Calculations with GFN1-xTB in tblite were used to determine the biaxial strain in its plane at which the mean nearest-neighbour distance of WS2 (single layer) reaches 2.435 Å, within 0.002 Å. No settings other than 0, +1.2, +2.4 and +4.8 % were considered in the calculations.

The first run, at +4.8 %, gives 2.455 Å.

The next run used +2.4 %, which gave 2.435 Å. This setting was chosen on the side indicated by physics, since stretching a crystal usually moves its atoms apart and the preceding value was too high.

The target 2.435 Å is thereby reached within the tolerance, and no further runs were made.